I look for the pressure at which the lattice parameter c of TiSe2 (CdI2 type) comes to 5.791 Å, within 0.006 Å, using LDA in CP2K. Only the settings 0, 0.5, 1, 1.5 and 2 GPa can be calculated here.

My first run is at 0 GPa and yields 5.840 Å.

The last result was too high. Since pressure usually shortens the lattice parameters, the target lies toward 0.5 GPa, and that run gave 5.803 Å.

The last step helped but not enough, so I go on to 1 GPa, which gives 5.771 Å.

None of the available settings gives a result within the tolerance. The target of 5.791 Å sits between the values for 0.5 GPa and 1 GPa, which are neighbours. Of the two, 0.5 GPa is closer, at 5.803 Å. Drawing a straight line between them, I estimate the target at about 0.69 GPa.

The following table gives every run from the steps above, listed in the order I ran them.

```
pressure (GPa),c (Å)
0,5.840
0.5,5.803
1,5.771
```